Which share of Ti replaced by Nb gives Ti3Co4Ag (C2/m) a maximum lasting d-shell moment of 0.24 μB, within 0.02 μB? We address this with PBEsol+DMFT calculations in w2dynamics. The geometries come from an earlier relaxation with PBEsol. The calculations assume a paramagnet at 600 K. Calculations are available only at 0, 33.3, 66.7 and 100 %.

The initial setting is 66.7 %. It yields 0.54 μB. The result lies above the target. A second run at 33.3 % is needed to find the direction. It yields 0.43 μB. The last step approached the target without reaching it. We push on to 0 % and obtain 0.24 μB. This is within the tolerance, so no further run is needed.